**Finding the biaxial strain in the (001) plane that gives BaSrTiSnO6 (F-43m) a target minimum direct gap**

We ask at which biaxial strain in the (001) plane the minimum direct gap of BaSrTiSnO6 (F-43m) reaches 3.278 eV, within 0.006 eV. We answer this with PBEsol calculations in VASP 6.6.1. We used structures relaxed previously with LDA. Calculations are available only at -4.5, -3, -1.5 and 0 %.

We start at 0 %. This gives 3.251 eV.

The opening run, at an extreme setting, returns too low a value. This leaves settings on one side only. With −3 %, the result is 3.317 eV.

A straight line through the last two runs reaches the target near −1.2 %. The nearest available setting is −1.5 %. It gives 3.282 eV.

With this result inside the tolerance, the search stops.

All runs are listed below in the order in which they were made.

| strain (%) | minimum direct gap (eV) |
|---|---|
| 0 | 3.251 |
| −3 | 3.317 |
| −1.5 | 3.282 |